Films that contain silicon: picking a crystal with the desired surface energy

The task is to find, among 10 films that contain silicon, one whose surface energy is 0.492 J/m² within 0.080 J/m². The surface energy comes from PBEsol calculations in GPAW 26.7.0, run for one candidate at a time. The mean nearest-neighbour distance of each candidate is already known from earlier calculations:

```
candidate,crystal structure,film,mean nearest-neighbour distance (Å)
NbSi2(0001),P6_422,11.0 Å,2.574
SnSiO4(100),I-4,5.3 Å,1.712
TiSi(010),Pnma,7.2 Å,2.440
TaSi3C4(11-20),P3m1,7.8 Å,1.866
ZrSiGe(110),F222,8.9 Å,2.628
NbGaSi2(001),P2_1,5.0 Å,2.545
LaTaSi2O8(100),I-4m2,10.3 Å,1.739
ZrSiGe2O8(100),Cmmm,9.3 Å,1.839
ZrBeSi(11-20),P6_3/mmc,3.7 Å,2.347
VW2Si6(001),Immm,19.0 Å,2.552
```

In earlier results for films that contain silicon, the mean nearest-neighbour distance and the surface energy mostly rise together. A larger mean nearest-neighbour distance therefore points to a higher surface energy, and that guides the choice. For TaSi3C4(11-20), the first candidate, the result is 2.389 J/m². To bring the value down, the next candidate has a smaller mean nearest-neighbour distance: SnSiO4(100) (1.712 Å). The result is 0.558 J/m². That matches the target within the tolerance, so the search stops with this crystal.